## Search over biaxial strain in the (0001) plane for a target volume per atom in InSe (P6_3/mmc)

To find the biaxial strain in the (0001) plane at which the volume per atom of InSe (P6_3/mmc) comes to 29.3 Å³ within 0.1 Å³, we ran r2SCAN+D3(BJ)-ATM calculations in the unnamed code. Only the settings -4.5, -3, -1.5 and 0 % were available for the runs.

At 0 %, the first calculation gave 29.9 Å³. Because stretching a crystal usually gives it more volume and the last result was too high, the next setting followed directly: -3 %. Its run gave 28.6 Å³. The last two runs, joined by a straight line, pointed to about -1.4 %. The next run was at -1.5 %, the nearest available setting, and gave 29.3 Å³. This was within the tolerance, so the search ended after three runs.

All runs described above are listed below in the order in which they were made.

| strain (%) | volume per atom (Å³) |
|---|---|
| 0 | 29.9 |
| -3 | 28.6 |
| -1.5 | 29.3 |